For Al2Ga3N5 (R3m), we look for the biaxial strain in the (0001) plane at which the mean nearest-neighbour distance equals 1.9243 Å within a tolerance of 0.0010 Å. The answer is found by running r2SCAN calculations in VASP at several settings. Because runs are possible only at -0.75, 0, +0.75 and +1.5 %, any setting outside this list lies beyond what the data set can address.

The initial run is made at +0.75 % and gives 1.9210 Å.

The value so far was too low, and since stretching a crystal usually moves its atoms apart, the search moved to +1.5 %, which gave 1.9262 Å.

No setting met the tolerance. +0.75 % and +1.5 % are neighbouring settings whose results lie on either side of the target of 1.9243 Å, but neither comes close enough. The closer of the two is +1.5 %, with 1.9262 Å, and a straight line between the two results reaches the target at about +1.23 %.